The target is a strain normal to the plane of 0.67 % ± 0.20 % for TiSi3C4 (P-4m2). The biaxial strain in the (001) plane is varied and each setting is evaluated with PBEsol in VASP. Calculations are available only at the following settings: -2, -1, +1 and +2 %.

An initial run at −2 % gives 1.56 %. The result so far is too high. Given that a crystal that is stretched in a plane usually gets thinner across it, +1 % is chosen next and yields −0.82 %. From a straight line through the last two runs, the target lies at about −0.9 %. The run at −1 %, the closest available setting, gives 0.79 %. This meets the target of 0.67 % within tolerance, and the search stops.